Locating the pressure at which RbGeIBr2 (P4/mmm) reaches a set lattice parameter a

At which pressure does the lattice parameter a of RbGeIBr2 (P4/mmm) reach 5.373 Å, within 0.020 Å? We answer this with PBE+D3(BJ)-ATM calculations in the unnamed code. We can run the calculation at 0, 2, 4 and 8 GPa, but not at any other setting.

At 0 GPa, the first result is 5.490 Å.

The value so far is too high. Since pressure usually shortens the lattice parameters, the next run moves to 2 GPa. It gives 5.362 Å.

This is within the tolerance, so the search stops here.